Which strain along [1-100] under uniaxial stress brings AlNi (R-3m) to the target volume per atom?

This part looks for the strain along [1-100] under uniaxial stress that gives AlNi (R-3m) a volume per atom of 12.17 Å³, within 0.01 Å³. All runs use PBEsol in VASP. We can only run the calculation at -1.6, -0.8, 0, +0.8 and +1.6 %.

The first run, at 0 %, gives 12.19 Å³. With the value too high at this point, the physics helps: stretching a crystal usually gives it more volume. Following that, the next setting is -0.8 %, which gave 12.16 Å³. With that, the result is within the tolerance and the search is done.